The question here is at which share of Li replaced by Na the band gap of LiF (rock salt) reaches 7.6 eV, within 0.1 eV. We answer it with PBEsol calculations in Quantum ESPRESSO. Calculations are possible at 0, 25, 75 and 100 %, and at no other settings.

Our first setting is 75 %, which gives 6.5 eV.

That is too low, and one run does not tell us which way to go, so we try 0 % next. It gives 9.0 eV.

A linear estimate from the last two runs suggests 42 %. The nearest setting on offer is 25 %, and it gives 7.7 eV.

This is within the tolerance of the target, so the search stops here.